A target longitudinal speed of sound among crystals of two elements

This brief searches 12 crystals of two elements for a longitudinal speed of sound of 15.528 km/s within 0.300 km/s. Candidates are calculated one by one with Tersoff in LAMMPS 22 Jul 2025.

Each candidate's mean atomic mass is known in advance:

| candidate | structure | mean atomic mass (u) |
|---|---|---|
| SiGe | Pmma | 50.4 |
| Si9Ge | Imm2 | 32.5 |
| SiC | wurtzite | 20.0 |
| Si9Ge | Cm | 32.5 |
| Si7Ge3 | R3m | 41.4 |
| SiGe7 | P-43m | 67.1 |
| SiGe9 | I-4m2 | 68.2 |
| SiGe7 | Amm2 | 67.1 |
| SiGe | P3m1 | 50.4 |
| SiGe | zinc blende | 50.4 |
| SiGe | P-3m1 | 50.4 |
| SiC7 | P-43m | 14.0 |

For crystals of two elements, earlier data link a higher mean atomic mass to a lower longitudinal speed of sound in most cases, and this steers the selection.

The first candidate is Si9Ge (Imm2), with a longitudinal speed of sound of 7.883 km/s. As the value is below the target, SiC7 is chosen next for its lower mean atomic mass of 14.0 u. It yields 15.493 km/s. Close enough to 15.528 km/s, so this crystal is the one looked for.